## A survey of copper-doped crystals for a prescribed substitution energy

To find a crystal with a substitution energy of 1.983 eV, within 0.040 eV, among 9 copper-doped crystals, the candidates are calculated successively with PBEsol in Quantum ESPRESSO.

The distance to the site's neighbours of each candidate is known from earlier calculations and is listed below.

| candidate | crystal structure | defect | mean distance to neighbours (Å) |
|---|---|---|---|
| Mn3Zn2O8 | P6_3mc | Cu-doped, cell of 26 atoms | 2.061 |
| Mg5Au | R32 | Cu-doped, cell of 24 atoms | 3.015 |
| Al2CoPt | P4/mmm | Cu-doped, cell of 32 atoms | 2.514 |
| LaZn | CsCl type | Cu-doped, cell of 32 atoms | 3.144 |
| Cd2HgSeS2 | P3m1 | Cu-doped, cell of 24 atoms | 2.348 |
| Sc2CdS4 | spinel | Cu-doped, cell of 28 atoms | 2.318 |
| Ir | fcc | Cu-doped, cell of 27 atoms | 2.706 |
| Ti2Zn | I4/mmm | Cu-doped, cell of 27 atoms | 2.784 |
| LaRu2P2 | I4/mmm | Cu-doped, cell of 25 atoms | 2.372 |

Among copper-doped crystals, a larger distance to the site's neighbours has in earlier results mostly gone together with a lower substitution energy. The search draws on this tendency.

1. The first calculation, for Cu-doped LaRu2P2, gives a substitution energy of 1.540 eV.
2. The result lies below the target. A candidate with a smaller distance to the site's neighbours is therefore selected, namely Cu-doped Mn3Zn2O8, at 2.061 Å, and its calculation yields 2.004 eV.

This crystal is therefore the one sought, and the search ends.